The search determines the biaxial strain in the (010) plane at which the minimum direct gap of Si3GeO8 (Cmmm) reaches 3.884 eV to within 0.070 eV, using PBEsol+D3(BJ) calculations in Quantum ESPRESSO. All structures are those obtained by prior relaxation with PBE. Results are available solely for -3, -1.5, 0, +1.5 and +3 %.

Run one, at 0 %, gives 3.542 eV. The result falls short of the target, and a single run fixes no direction, so a trial at +3 % is made, giving 2.857 eV. A linear estimate places the target at about -1.5 %. The run at the nearest setting, -1.5 %, yields 3.869 eV. As this lies within the tolerance, no further runs are needed. The search took three runs.